This section finds the biaxial strain in the (0001) plane that gives MnCoO3 (R-3) a mean nearest-neighbour distance of 1.908 Å, within 0.001 Å. All runs used PBEsol as implemented in VASP. Only -1.6, -0.8, 0, +0.8 and +1.6 % are available as settings for the runs.

At 0 %, the result is 1.906 Å. It is known that stretching a crystal usually moves its atoms apart. The result so far was too low, so the next setting was +1.6 %. This gave 1.918 Å.

Between 0 % and +1.6 % the result crosses the target, so the next setting is +0.8 %. It gives 1.912 Å. No available setting reaches 1.908 Å within the tolerance. The two neighbouring settings 0 % and +0.8 % give results on either side of it. Of these, 0 % is closer, with 1.906 Å. Linear interpolation places the target at about +0.27 %.